At which thickness of a film with (001) faces does the electron affinity of BaS (rock salt) come to 2.08 eV, within 0.01 eV? This is answered by PBE calculations carried out in ABINIT. Calculations can be carried out only at 9.6, 12.9, 16.1 and 19.3 Å.

Starting at 9.6 Å, the result is 2.04 eV.
With the end of the range already tried and found too low, the remaining settings all lay on one side. Of these, 12.9 Å was chosen next. It gave 2.08 eV.
With this, 2.08 eV is matched within the tolerance after two runs, and the search is closed.